Selection of a crystal from crystals that contain strontium by its elastic constant C44

The aim is to find which of 13 crystals that contain strontium has an elastic constant C44 of 93.96 GPa within 3.00 GPa. Calculations with WC in SIESTA treat the candidates one after the other. The table below gives the formation energy of every candidate from earlier calculations.

| candidate | formation energy (eV/atom) |
|---|---|
| SrLi4N2 (I4_1/amd) | -0.65 |
| Sr2AsBr (R-3m) | -1.80 |
| SrCaPCl (P4/mmm) | -1.73 |
| BaSrHf2O6 (Fm-3m) | -3.58 |
| Sr3SnO (Pm-3m) | -1.75 |
| SrCaPI (P4/mmm) | -1.36 |
| SrCaPBr (P4/mmm) | -1.60 |
| SrGaCuP2 (I-4m2) | -0.60 |
| SrSi2 (CdI2 type) | -0.48 |
| SrSb2O6 (P-31m) | -1.91 |
| Sr3ZrTi2O9 (P-3m1) | -3.44 |
| Sr2ZrPbO6 (P4/mmm) | -2.56 |
| Sr2TiPbO6 (Fm-3m) | -2.61 |

The choice of candidates follows a trend seen in earlier results for crystals that contain strontium. In these, a higher formation energy usually comes with a lower elastic constant C44.

1. The search begins with SrLi4N2, which yields 23.89 GPa.
2. To bring the value up, we move to Sr2TiPbO6, which has a lower formation energy (-2.61 eV/atom). Its result is 52.80 GPa.
3. This is too low, so we turn to a crystal with a lower formation energy: BaSrHf2O6, with a formation energy of -3.58 eV/atom, gives 93.39 GPa.

With this result inside the tolerance, the search identifies this crystal and concludes after three runs.